The search covers 11 crystals that contain phosphorus and looks for a volume per atom of 23.1 Å³ within 0.3 Å³. Each candidate is calculated in turn with LDA in CP2K. The mean atomic mass of each candidate is already known:

| candidate | structure | mean atomic mass (u) |
|---|---|---|
| Al2GaPN2 | P3m1 | 30 |
| Ga4AsP3 | P3m1 | 56 |
| AlInAsP | Pm | 62 |
| Mg6As3P | R-3m | 40 |
| Al5GaAsP5 | Pmm2 | 36 |
| Zn5CdP4 | P-42m | 56 |
| Sn3P2N2 | P2_1/m | 64 |
| SiPbAsP | R3m | 85 |
| CrPTe3 | C2/m | 93 |
| Zn2PBr | R3m | 60 |
| Al4SbAs2P | P-42m | 51 |

For crystals that contain phosphorus, the volume per atom is mostly larger where the mean atomic mass is higher, according to earlier results. The next candidate is chosen on this basis.

1. First, Al5GaAsP5 is calculated. Its volume per atom is 20.3 Å³.
2. To raise the result, Al4SbAs2P is tried, with a higher mean atomic mass of 51 u. It gives 23.1 Å³.

The crystal therefore meets the target 23.1 Å³, which completes the search.